Solution: tuning the density of Ni5Ge3 (C2/c) through the pressure

I search for the pressure at which the density of Ni5Ge3 (C2/c) comes to 9.25 g/cm³, accepting a deviation of 0.04 g/cm³. Each run is a PW91 calculation in SIESTA. I can only carry out calculations at 0, 5, 10, 15 and 20 GPa and at no other setting.

My first calculation is at 0 GPa, and the result is 8.36 g/cm³. With the value too low, I use the fact that pressure raises the density and pick 5 GPa next. This gives 8.62 g/cm³.

I draw a straight line through the last two results. It meets the target near 17.1 GPa, so I run at 15 GPa, the closest setting, and get 9.05 g/cm³. A linear estimate from the last two runs puts the target at about 19.7 GPa. I use the nearest setting, 20 GPa, and obtain 9.25 g/cm³. This satisfies the tolerance, so no further run is needed.